**Finding the strain along [010] under uniaxial stress that gives MgZnO2 (C2/m) the maximum zone-centre phonon frequency without LO shift we want**

Our task is to find the strain along [010] under uniaxial stress at which MgZnO2 (C2/m) has a maximum zone-centre phonon frequency without LO shift of 561.9 cm⁻¹, within 0.4 cm⁻¹. We shall do this by running PBEsol calculations in the unnamed plane-wave code. We are limited to a fixed set of settings here, namely 0, +1, +2 and +3 %, so no other values can be chosen.

Our first calculation is at 0 %. The result is 568.6 cm⁻¹.

Our first run sat at one end of the range of settings, and the value it gave was too high. The only way forward is towards the other end, so we try +2 % next and obtain 562.1 cm⁻¹.

That is close enough to the target of 561.9 cm⁻¹, and we can stop.